### Identification of a crystal with a prescribed transverse speed of sound among crystals that contain sodium

Among 10 crystals that contain sodium, the one with a transverse speed of sound of 2.07 km/s, within 0.10 km/s, is sought. The transverse speed of sound is calculated for one candidate at a time with PET-OMat-S in UPET. For each candidate, the volume per atom has been obtained in earlier calculations. These values are collected in the table below.

| candidate | structure | volume per atom (Å³) |
|---|---|---|
| NaNi2 | cubic Laves | 14.07 |
| Cs2NaYF6 | Fm-3m | 19.41 |
| NaHgBr2 | R-3m | 30.04 |
| NaSi5 | P-42_1m | 18.34 |
| NaLi2P | Heusler | 15.21 |
| NaInPtPb | F-43m | 21.39 |
| Na3BSe3 | C2/c | 24.38 |
| NaCl | rock salt | 23.09 |
| NaGeI3 | P2_1/m | 41.81 |
| NaGaS2 | I4/mcm | 20.80 |

Among crystals that contain sodium, earlier results indicate that the transverse speed of sound is mostly lower where the volume per atom is larger. This trend was used in selecting candidates.

The calculation for NaNi2, chosen as the first candidate, gives 3.00 km/s.

Since the value is too high, the search moves to a larger volume per atom. For NaInPtPb, with 21.39 Å³, 1.11 km/s is obtained.

Assuming a linear relation between the last two points, the target corresponds to a volume per atom of roughly 17.67 Å³. Among the candidates left, NaSi5 is closest at 18.34 Å³, and it yields 4.33 km/s.

From a linear estimate, a volume per atom of about 20.48 Å³ is expected to give the target. The calculation is therefore performed for NaGaS2 (20.80 Å³), the closest remaining candidate, giving 2.08 km/s.

As this value lies within the tolerance of the target, the search among the crystals was concluded with this candidate.